This search covers 13 crystals that contain titanium and looks for a formation energy of -1.569 eV/atom within 0.090 eV/atom, using PBE as implemented in CP2K 2026.2 for one candidate after another. For each candidate, the mean nearest-neighbour distance is known from earlier calculations and is given in the following table.

| candidate | structure | mean nearest-neighbour distance (Å) |
|---|---|---|
| ZrTi2VSi2Ge2 | Pmm2 | 2.59 |
| BaSrTiPbO6 | Cm | 2.13 |
| ZrTiNb2Si4 | Pmmn | 2.61 |
| Ti5Nb | Cm | 2.77 |
| TiW2SnS8 | C2/m | 2.44 |
| ZrTiPd2Sn2 | P-4m2 | 2.74 |
| Ti4Al2CN | P-3m1 | 2.28 |
| ZrHf2Ti3C2N4 | Amm2 | 2.17 |
| Zr2TiSiO8 | I-4m2 | 1.80 |
| Ti2SnO6 | C222 | 1.83 |
| HfTiNbN3 | Imm2 | 2.17 |
| Ti2MnMo | P2/m | 2.57 |
| Ti4TaNb2Al9 | Pmmm | 2.82 |

Earlier results for crystals that contain titanium show that those with a larger mean nearest-neighbour distance mostly have a higher formation energy. We use this to guide the choice among the candidates. Our first calculation is for ZrTi2VSi2Ge2: -0.422 eV/atom. The result is above the target. We move to a smaller mean nearest-neighbour distance and pick ZrHf2Ti3C2N4 (2.17 Å), which gives -1.531 eV/atom. That meets the target of -1.569 eV/atom within the tolerance, and the search stops here.